## Locating the share of Ti replaced by Hf at which ZrTi3O8 (C222) reached the desired density

In this section, the share of Ti replaced by Hf was sought at which the density of ZrTi3O8 (C222) reached 4.8 g/cm³ to within 0.2 g/cm³. The runs were made with MACE-MPA-0 in MACE. Only the settings 0, 33.3, 66.7 and 100 % were open to calculation.

The search began at 66.7 %, where the value came out at 6.3 g/cm³. The value was too high. Since one run alone did not indicate the direction, a second one followed at 33.3 %, giving 5.2 g/cm³. Moving further in the same direction, to 0 %, gave 4.0 g/cm³, since the last step had not gone far enough. 0 % and 33.3 % were neighbouring settings, and the target of 4.8 g/cm³ lay between their results, yet neither came within the tolerance. The closer was 33.3 %, with 5.2 g/cm³. A straight line between the two results reached the target at about 22 %.

The entries in the table below follow the sequence in which the calculations were performed.

| share replaced (%) | density (g/cm³) |
|---|---|
| 66.7 | 6.3 |
| 33.3 | 5.2 |
| 0 | 4.0 |